The task is to identify which of 9 crystals of space group Cm has a minimum direct gap of 1.384 eV within 0.100 eV. Candidates are calculated one after another with PBEsol, using GPAW 26.7.0. The formation energy of each candidate, known from earlier calculations, is listed in the following table.

| candidate | formation energy (eV/atom) |
|---|---|
| CsRbGa6 | -0.185 |
| Ca4IBr7 | -2.138 |
| Al4SbAs2P | -0.357 |
| Al3Ga2InSb6 | -0.117 |
| Sc2GeSnO7 | -2.524 |
| Zn5CdSe3S3 | -0.709 |
| SiGeSnN4 | -0.226 |
| Sr4IBr7 | -2.215 |
| Mg4IBr7 | -1.555 |

Earlier results for crystals of space group Cm show that those with a higher formation energy mostly have a smaller minimum direct gap. This was used to guide the choice of candidates.

1. A first calculation is performed for Al3Ga2InSb6 and yields a minimum direct gap of 0.379 eV.
2. Since the value is too low, the search moves to a lower formation energy. For Zn5CdSe3S3, with -0.709 eV/atom, 1.361 eV is obtained.

As this value lies within the tolerance of the target, the search among the crystals was concluded with this candidate.